Here I looked for the strain along [100] under uniaxial stress that gives SiGeO4 (Cmmm) a minimum direct gap of 4.00 eV, allowing a deviation of 0.01 eV. All runs used r2SCAN in the unnamed plane-wave code. Since the calculations can only be done at -2.4, -1.2, 0, +1.2 and +2.4 %, the question really comes down to which of these settings gets closest.

Starting at 0 %, the value is 4.06 eV. Too high so far. To see which way the value moves, a second run was made at +2.4 %, with the result 3.94 eV. From the last two runs, a linear estimate gives about +1.2 %. Taking the nearest available setting, +1.2 %, the result is 4.00 eV. This is close enough to the target of 4.00 eV, and the search ends after three runs.

If it helps, this table lists each run from the first to the last.

| strain (%) | minimum direct gap (eV) |
|---|---|
| 0 | 4.06 |
| 2.4 | 3.94 |
| 1.2 | 4.00 |